# The biaxial strain in the (001) plane at which CoNiSiGe (Pm) reaches a target volume per atom

For CoNiSiGe (Pm), we search for the biaxial strain in the (001) plane at which the volume per atom equals 12.10 Å³ within 0.02 Å³. All runs use LDA in VASP 6.6.1. Runs are possible at -1, 0, +1 and +2 %, and at no other setting.

The search begins at 0 %, which gives 11.99 Å³.

The current result is too low. We use the fact that stretching a crystal usually gives it more volume and choose +1 % as the next setting. This run gives 12.11 Å³. We accept this result, since it falls within the tolerance around the target 12.10 Å³. The search ends after two runs.